The question is which biaxial strain in the (0001) plane brings the strain normal to the plane of HgCdSe2 (P3m1) to 0.3 %, within 0.1 %. Calculations with Stillinger-Weber in LAMMPS answer it. The available settings are -1, -0.5, +0.5 and +1 %. No others can be run.

Starting at -1 % yields 0.7 %. The value so far is too high. It is known that a crystal that is stretched in a plane usually gets thinner across it. This points to +0.5 %. The run there gave -0.4 %. The linear estimate from the last two runs is about -0.45 %. The closest setting on offer is -0.5 %. The result is 0.4 %. The target is met at -0.5 %, with 0.4 %. In total, three runs were needed.